Selection of a crystal with a given volume per atom from crystals of space group R3

A volume per atom of 19.9 Å³, within 0.4 Å³, is looked for among 9 crystals of space group R3. Candidates are calculated singly with PBE in VASP.

Already available for all candidates is the mean atomic mass, as listed below.

| candidate | mean atomic mass (u) |
|---|---|
| TiFe3O6 | 31 |
| SrMnFeBiO6 | 50 |
| Ge7Sn | 78 |
| Ti2Ni2N3F3 | 31 |
| Co4SiGe3 | 60 |
| ScMn2SbO6 | 37 |
| ZnPdPb2O6 | 68 |
| VCuGe2O6 | 36 |
| Ir8Si7Ge | 113 |

For crystals of space group R3, earlier results indicate that the volume per atom is mostly larger when the mean atomic mass is higher. This trend was applied when selecting candidates.

First, Ti2Ni2N3F3 is tried, giving 11.5 Å³.

The result is below the target. Ge7Sn, whose mean atomic mass is higher (78 u), is calculated next, and 23.2 Å³ is obtained.

The linear estimate from the last two results is a mean atomic mass of about 65 u. The remaining candidate nearest to that is ZnPdPb2O6, at 68 u, and it gave 13.3 Å³.

Search outcome: no match. According to the guiding rule and the values computed so far, the wanted crystal should have a mean atomic mass in the range 68 u to 78 u. No candidate left untested falls within this range. The closest value, 23.2 Å³, was given by Ge7Sn.